Our task is to find, among 12 crystals that contain lanthanum, a crystal whose transverse speed of sound is 2.483 km/s, within 0.070 km/s. We use SevenNet-l3i5 in SevenNet 0.13.0 and calculate one candidate after another. Before we start, it helps to look at the volume per atom of each candidate. These values come from earlier calculations:

| candidate | structure | volume per atom (Å³) |
|---|---|---|
| LaLuAl2O6 | R3 | 10.78 |
| La2AlFeO6 | Fm-3m | 11.56 |
| RbLaZr2O6 | P4/mmm | 14.73 |
| La2ScGaO6 | C2/m | 12.84 |
| LaSe | rock salt | 28.44 |
| La2FeSiO6 | P-1 | 11.65 |
| LaLuY2O6 | Pm | 14.33 |
| La2ScAlO6 | R-3 | 12.34 |
| La2HSe2F | P-6m2 | 20.64 |
| La3Al2GaO9 | P-3m1 | 11.36 |
| La2TiSnO6 | R-3 | 14.64 |
| Na3CaLaSe4 | P-43m | 32.85 |

Earlier results for crystals that contain lanthanum show that those with a larger volume per atom mostly have a lower transverse speed of sound. We use this to guide our choice. We start with LaLuAl2O6. Its transverse speed of sound comes out as 3.663 km/s. The value is above the target. We move to a larger volume per atom and pick La2HSe2F, with 20.64 Å³, which gives 2.526 km/s. This is the one we were after, with the target of 2.483 km/s met, and the search ends after two runs.